This entry records a search over shear strain between [1-100] and [11-20] for Al4C3 (R-3m). The target is a minimum direct gap of 1.86 eV, within 0.01 eV, and each run is a PBEsol+D3(BJ) calculation in VASP. The crystal structures were relaxed beforehand with HSE06, not with the method used here. The available runs cover 0, +1.2, +2.4 and +3.6 % and nothing in between.

The first run, at 0 %, gives 1.93 eV. My first run used a setting at one end of the available range, and the value came out too high. That left only the settings on one side. I ran +1.2 % next, and it gave 1.90 eV. Drawing a straight line through the last two results puts the target at about +2.8 %. At +2.4 %, the nearest setting I can use, the result is 1.86 eV. This lies close enough to the target of 1.86 eV, and I stopped after three runs.